I looked for the pressure at which the lattice parameter c of YZrS2 (R-3m) comes to 18.150 Å, within 0.030 Å, using PBE in VASP. Settings other than 0, 3, 6, 9 and 12 GPa cannot be run.

I started at 0 GPa, which gives 18.539 Å. The value so far is too high. Since pressure usually shortens the lattice parameters, the next run was 6 GPa, which gave 18.252 Å.

The last two runs give a linear estimate of about 8.1 GPa. The next run is at 9 GPa, the nearest setting, and gives 18.130 Å. This meets the target of 18.150 Å within the tolerance, and the search stops after three runs.

For reference, the full list of runs, oldest first:

```
pressure (GPa)   c (Å)
0               18.539
6               18.252
9               18.130
```